Using the unnamed code with PBEsol, I looked for the biaxial strain in the (0001) plane at which the volume per atom of GaCuO2 (P6_3/mmc) came to 11.082 Å³, allowing a deviation of 0.030 Å³. The calculations could only be run at 0, +1, +2 and +3 %.

My first run was at 0 %. It gave 10.896 Å³. The result so far was too low, and stretching a crystal usually gives it more volume. That pointed to +2 % as the next setting, which gave 11.237 Å³. The last two runs, joined by a straight line, pointed to about +1.1 %. The closest setting I could use was +1 %, and it gave 11.066 Å³. With that run inside the tolerance, the search was complete after three runs.